We searched for the thickness of a film with (110) faces that brought the mean nearest-neighbour distance of BeNi (CsCl type) to 2.215 Å, within 0.001 Å, using r2SCAN calculations performed with the unnamed code. The grid of settings comprised 3.7, 5.5, 7.3 and 9.1 Å only.

The search began at 9.1 Å, where the value was 2.219 Å.

Since the result from the extreme setting used first was too high, all remaining candidates lay on one side of it. The run with 7.3 Å followed and yielded 2.217 Å.

Proceeding further in the same direction, to 5.5 Å, gave 2.215 Å.

This lay close enough to the target of 2.215 Å, and the search stopped after three runs.